The pressure giving LiZnPS4 (I-4) a lattice parameter c of 9.044 Å (within 0.006 Å) is sought. Each run uses PBE in the unnamed plane-wave code. Runs are available only at 0, 0.5, 1 and 2 GPa.

Initial setting 1 GPa, result 9.027 Å. Value so far is too low. Since pressure usually shortens the lattice parameters, the next setting is 0 GPa, which gives 9.089 Å.

Estimate by straight line: 0.73 GPa. Next run at 0.5 GPa: 9.057 Å. Neither 0.5 GPa nor 1 GPa gives a value within tolerance, although the target of 9.044 Å lies between the two results and no setting exists between them. 0.5 GPa is nearer, at 9.057 Å. Interpolated setting for the target: about 0.72 GPa.